Among 10 crystals of space group R3m, the question is which has a density of states near the Fermi level of 0.286 states/eV per atom, within 0.020 states/eV per atom. To answer it, candidates are calculated in turn with PBE in SIESTA 5.4.2. All structures were first relaxed with rev-vdW-DF2. Only then were the listed properties calculated, with a different method.

For all candidates the mean atomic mass is known beforehand. The table below gives it.

\begin{tabular}{lr}
\hline
candidate & mean atomic mass (u) \\
\hline
InB4As5 & 53.27 \\
SnGeSiC & 57.86 \\
GaB4As5 & 48.76 \\
NiPt3S4 & 96.52 \\
NiPt3Te4 & 144.29 \\
NiPt3Se4 & 119.98 \\
SiSnPbC & 91.50 \\
SnPbTeC & 116.38 \\
NiPtS2 & 79.47 \\
PbSnS3 & 84.42 \\
\hline
\end{tabular}

Within crystals of space group R3m, the density of states near the Fermi level has mostly been higher where the mean atomic mass is higher, according to earlier results. This rule, limited to crystals of space group R3m, steers the choice of candidates.

The search starts with PbSnS3, which gives 0.152 states/eV per atom. The value is too low. A higher mean atomic mass should help, so NiPt3S4 (96.52 u) is next. Its result is 0.575 states/eV per atom. A linear estimate through the last two results gives a mean atomic mass of about 88.25 u. Next is SiSnPbC, with 91.50 u, the closest among the remaining candidates. The result is 0.278 states/eV per atom. This crystal is the one that was looked for, so the search ends here.